The question for TiPdSi2 (P2_1/m) is at which biaxial strain in the (100) plane its density reaches 5.89 g/cm³, within 0.01 g/cm³. I am answering it with PBEsol calculations in VASP. Runs are possible only at -1.2, 0, +1.2 and +2.4 %, so the answer has to come from these settings.

My first calculation was at -1.2 %. The result is 6.01 g/cm³. The value so far was too high. Since stretching a crystal usually lowers its density, I moved to 0 %, on the side this points to, and obtained 5.95 g/cm³.

On a linear estimate through the last two runs, the target lies at about +1.2 %. I used +1.2 %, the nearest available, and obtained 5.89 g/cm³. This is within the tolerance, so I stopped the search after three runs.